Setting the mean nearest-neighbour distance of Cu (fcc) by strain along [111] under uniaxial stress

At what strain along [111] under uniaxial stress does the mean nearest-neighbour distance of Cu (fcc) reach 2.5459 Å, within 0.0010 Å? Calculations with PBE+rVV10L in VASP answer this. The choice of setting is limited to 0, +1, +2 and +3 %.

At 0 %, the result is 2.5563 Å. The result is too high, and the first run sat at the edge of the range. So only one direction is left. Running +2 % gives 2.5431 Å. Of the runs at 0 % and +2 %, one is above the target and one below. The next run, at +1 %, between the two, gives 2.5493 Å. +1 % and +2 % are neighbours, and the target of 2.5459 Å falls between their results. Neither is close enough. The better of the two is +2 %, at 2.5431 Å. Between them, a straight line crosses 2.5459 Å at about +1.5 %.